# Selecting from crystals that contain vanadium by their volumes per atom

Calculations with PET-OMat-S, carried out in UPET for one candidate after another, are used to find which of 14 crystals that contain vanadium has a volume per atom of 15.199 Å³ within 0.300 Å³. Already available for all candidates is the mean atomic mass, listed in the following table.

| candidate | mean atomic mass (u) |
|---|---|
| Ti3VO8 (Immm) | 26.9 |
| V6GaPb (Pm-3) | 72.8 |
| HfV3O8 (Immm) | 38.3 |
| Zr3V2MoSi3 (Amm2) | 61.8 |
| TiTaVGe3 (Imm2) | 82.9 |
| V4Co4SiSn3 (P-43m) | 68.6 |
| HfV3O8 (C222) | 38.3 |
| Hf3V5N8 (Pmm2) | 56.4 |
| VMoSiGe3 (Cm) | 65.5 |
| ScVO4 (I4_1/a) | 26.6 |
| TaVAl2O8 (Cm) | 34.5 |
| La3V3Tl2C2 (P-4m2) | 100.2 |
| Ti2V2Si3Ge (Fmm2) | 44.3 |
| VMo3 (Cmmm) | 84.7 |

Within crystals that contain vanadium, earlier results show the volume per atom mostly rising as the mean atomic mass does, so that a higher mean atomic mass points to a larger volume per atom. This guides the selection.

The search starts with TiTaVGe3. Its volume per atom is 17.161 Å³.

This is too high, so a crystal with a lower mean atomic mass comes next: V4Co4SiSn3, with 68.6 u. It gives 15.487 Å³.

Here the target of 15.199 Å³ is met, and the crystal in question has been found after two runs.